Among 13 crystals of space group C2, one with a band gap of 1.74 eV (tolerance 0.07 eV) is wanted. Candidates are calculated singly with PBE in GPAW.

For each candidate, the mean nearest-neighbour distance is already known from previous calculations:

```
candidate  mean nearest-neighbour distance (Å)
CsCrP2Se7                                2.397
Al7Sb4P3                                 2.482
Al4Ga8C3                                 2.089
KNaGeAs2                                 2.791
GeSnPb6C4                                2.433
Zn2GeP2I2                                2.447
Hf3Ge3N8                                 1.912
Al2B3As5                                 2.180
Si3SnO8                                  1.666
ZrTiSi3Ge                                2.633
In4SeS5                                  2.595
Nb4AsP3                                  2.547
NaLiGe2                                  2.679
```

The choice of candidate follows a trend seen in earlier results for crystals of space group C2: a larger mean nearest-neighbour distance mostly comes with a smaller band gap.

1. Starting with KNaGeAs2, we obtain a band gap of 0.72 eV.
2. Too low. The next candidate, Zn2GeP2I2, has a smaller mean nearest-neighbour distance of 2.447 Å and gives 0.80 eV.
3. The result is below the target. We move to a smaller mean nearest-neighbour distance and try Al4Ga8C3 (2.089 Å), which gives 0.00 eV.
4. The result for Al4Ga8C3 moved away from the target, against the rule of thumb, so the mean nearest-neighbour distance is not all that counts. Since the value is too low, we choose Si3SnO8, whose mean nearest-neighbour distance is smaller at 1.666 Å. The result is 3.46 eV.
5. A linear estimate from the last two results points to a mean nearest-neighbour distance near 1.876 Å. The closest remaining candidate is Hf3Ge3N8, at 1.912 Å, with a result of 1.73 eV.

With this result, the sought crystal is found and the search is complete.